The aim is to find, among 14 crystals of space group P-3m1, one with a volume per atom of 29.180 Å³, to within 0.600 Å³. The volume per atom is calculated with rev-vdW-DF2 in VASP, one candidate at a time. Each candidate's mean atomic mass is known in advance:

```
candidate   mean atomic mass (u)
TiSnTe4                    112.8
ZrPt2Se6                   106.1
ZrVSe2S2                    60.7
TiAl                        37.4
TiPtS4                      61.9
BS                          21.4
Sn2As2Te4S                 103.3
Ge2Bi2Te5                  133.5
Zn2Sb2O5                    50.5
PtSeS                      102.0
WSeS                        98.3
Ga4GeTe7                   103.7
ZrSn3Se8                    89.9
ZrSn3Se4S4                  74.3
```

The choice is guided by earlier results for crystals of space group P-3m1: where the mean atomic mass is higher, the volume per atom is mostly larger too. First comes ZrPt2Se6. Its volume per atom is 22.271 Å³. As the value is below the target, Ge2Bi2Te5 is chosen next for its higher mean atomic mass of 133.5 u. It yields 31.247 Å³. The last result is too high, so a crystal with a lower mean atomic mass comes next: TiSnTe4, at 112.8 u. It gives 29.486 Å³. The result is close enough to the target, and the search among crystals stops here.